The task is to find, among 11 crystals of the NiAs type, one with a Fermi velocity of 2.78 ×10⁵ m/s, within 0.20 ×10⁵ m/s. Candidates are calculated one after another with AM05 in Quantum ESPRESSO. Before these calculations, all structures were relaxed with a different method, PBE. The following table lists the candidates together with their known mean atomic mass.

```
candidate  mean atomic mass (u)
PtSb                     158.42
CrTe                      89.80
MnTe                      91.27
WN                        98.92
MoN                       54.98
NbN                       53.46
CdTe                     120.00
PdSb                     114.09
NiSb                      90.23
ZnTe                      96.49
FeSb                      88.80
```

The choice is guided by earlier results for crystals of the NiAs type, in which a higher mean atomic mass mostly goes with a higher Fermi velocity. The search begins with CdTe, for which the Fermi velocity is 4.59 ×10⁵ m/s. Because the last result is too high, the next choice is MnTe, a crystal with a lower mean atomic mass (91.27 u). It gives 2.97 ×10⁵ m/s. This crystal therefore meets the target of 2.78 ×10⁵ m/s, and the search is complete.